The aim is to find, among 9 tantalum-doped crystals that contain tin, one with a substitution energy of 0.461 eV to within 0.100 eV. Each candidate is calculated in turn with PBEsol in the unnamed code. The table lists the distance to the site's neighbours for each candidate, taken from earlier calculations.

```
candidate,crystal structure,defect,mean distance to neighbours (Å)
Ca2Sn3O8,C2/m,"Ta-doped, cell of 26 atoms",2.0104
SnO2,P4_2/mnm,"Ta-doped, cell of 24 atoms",2.0086
Cu2ZnSnS4,I-4,"Ta-doped, cell of 32 atoms",2.3245
Au5Sn,R32,"Ta-doped, cell of 24 atoms",2.9046
MoSnO4,I4_1md,"Ta-doped, cell of 24 atoms",2.0013
ZnCdSn2O6,R3,"Ta-doped, cell of 40 atoms",2.0091
Ge2SnO6,C2,"Ta-doped, cell of 36 atoms",1.8489
Cs2SnI6,Fm-3m,"Ta-doped, cell of 36 atoms",2.7451
MgSnO3,R-3,"Ta-doped, cell of 40 atoms",2.0136
```

Candidates are chosen using a trend seen in earlier results for tantalum-doped crystals that contain tin. Those with a larger distance to the site's neighbours mostly show a higher substitution energy. The calculation for Ta-doped MgSnO3, the first candidate, yields a substitution energy of -2.497 eV. This is too low, so the next candidate has a larger distance to the site's neighbours: Ta-doped Cs2SnI6, with 2.7451 Å. It gives -0.701 eV. The value is short of the target, so we pick Ta-doped Au5Sn, whose distance to the site's neighbours is larger at 2.9046 Å. The calculation gives 0.410 eV. With this, the crystal that was looked for is found.